At which pressure does the change in volume per atom of Al2GaPtRu2 (Cmmm) reach −4.599 %, within 0.200 %? PET-OMat-S calculations in UPET answer this. You can run the calculation at 2.5, 5, 7.5 and 10 GPa, but at no other setting.

The run at 2.5 GPa comes first and returns −1.252 %. The first run used an end setting of the range and its result was too high, so only settings on one side remain. The next is 7.5 GPa, which gives −3.507 %. A linear estimate based on the last two runs gives about 9.9 GPa. The closest setting available is 10 GPa, with −4.530 %. That meets the target −4.599 % within the tolerance. Search complete after three runs.

Below are the runs described above, in order of execution.

| pressure (GPa) | change in volume (%) |
|---|---|
| 2.5 | −1.252 |
| 7.5 | −3.507 |
| 10 | −4.530 |